## Reaching a target band gap in InAlN2 (R-3m) by varying the share of Al replaced by Ga

The question: at which share of Al replaced by Ga does the band gap of InAlN2 (R-3m) reach 0.5 eV, within 0.1 eV? Calculations with PBEsol in SIESTA 5.4.2 answer it. These calculations use structures that were relaxed with PBE. Only the settings 0, 33.3, 66.7 and 100 % are open to us.

The starting point is 100 %. There the value is 0.3 eV. The first run used an extreme setting. Its value is too low. Only settings on one side remain. The next run uses 33.3 %. It gives 1.0 eV. A linear estimate from the last two runs points to about 81 %. The closest setting we can use is 66.7 %. The result there is 0.6 eV. That result is close enough to the target of 0.5 eV. The search stops here.